Candidates from 10 crystals of space group P-6m2 are calculated one by one with PBE+D3(BJ) in VASP until one has a volume per atom of 14.17 Å³ within 0.60 Å³. The mean atomic mass of each candidate is already known:

| candidate | mean atomic mass (u) |
|---|---|
| WMoS2O2 | 62.7 |
| BeSiN2 | 16.3 |
| CdHgSbF | 113.4 |
| TaMoAs2Cl2 | 82.9 |
| MgGeN2 | 31.2 |
| TaBiSe4 | 117.6 |
| HfW2MoS8 | 74.9 |
| YTaTe2Se2 | 113.8 |
| RuWAs2Cl2 | 84.3 |
| ScVTe4 | 101.0 |

Earlier results for crystals of space group P-6m2 show that those with a higher mean atomic mass mostly have a larger volume per atom, which guides the choice.

First, YTaTe2Se2 is calculated, giving 26.17 Å³. Being too high, the result calls for a lower mean atomic mass. WMoS2O2, with 62.7 u, gives 14.31 Å³. This is the crystal sought, and the search ends.